Here it is shown how the pressure can be found at which the Fermi velocity of Ir (fcc) equals 8.3 ×10⁵ m/s to within 0.1 ×10⁵ m/s. Each run is a calculation with PBE in CP2K 2026.2. Calculations can be run only at the following settings: 0, 5, 10 and 20 GPa.

The search is started at 0 GPa, where 7.8 ×10⁵ m/s is obtained. A value that is too low was found at the first setting, which lies at the edge of the available range. All remaining candidates are on one side of it. 10 GPa is therefore chosen, and the result is 8.1 ×10⁵ m/s.

A straight line through the last two runs reaches the target at about 16.7 GPa. The nearest setting available is 20 GPa, where 8.4 ×10⁵ m/s is obtained. The target is therefore met within the tolerance, and the search ends here after three runs.